Among 11 crystals of the WC type, I look for one whose lattice parameter c is 4.0289 Å within 0.0500 Å. Each candidate gets its own HSE06 calculation in the unnamed plane-wave code.

The mean atomic mass of all candidates is known beforehand. It is given in the following table.

```
candidate,mean atomic mass (u)
AgPt,151.5
NbS,62.5
MoP,63.5
ZrSe,85.1
CuAg,85.7
YTe,108.3
TaN,97.5
HfSe,128.7
TiSe,63.4
AlAg,67.4
NbAs,83.9
```

I choose the next candidate using a trend seen earlier for crystals of the WC type: where the mean atomic mass is higher, the lattice parameter c is mostly larger as well.

My first run is for NbAs, and the result is 3.4484 Å. Below the target. A crystal with a higher mean atomic mass comes next, YTe with 108.3 u, giving 4.0175 Å. The result lies within the tolerance, so this crystal is the one sought.